For HfGe3Pb5C3 (P3m1), runs with PET-OMAD-S in UPET search for the pressure that brings the volume per atom to 22.314 Å³, within 0.100 Å³. Runs are possible only at 0, 2, 4 and 8 GPa.

At 4 GPa, the first run gives 21.031 Å³. It is known that pressure lowers the volume per atom. With the current value too low, that points to 2 GPa, and the run there gives 21.638 Å³. From the last two results, a straight line suggests roughly -0.2 GPa. The nearest choice is 0 GPa, which gives 22.357 Å³. This falls within the tolerance, so the search for 22.314 Å³ ends with three runs.

Each run named in the text is listed here, earliest first.

\begin{tabular}{lr}
\hline
pressure (GPa) & volume per atom (Å³) \\
\hline
4 & 21.031 \\
2 & 21.638 \\
0 & 22.357 \\
\hline
\end{tabular}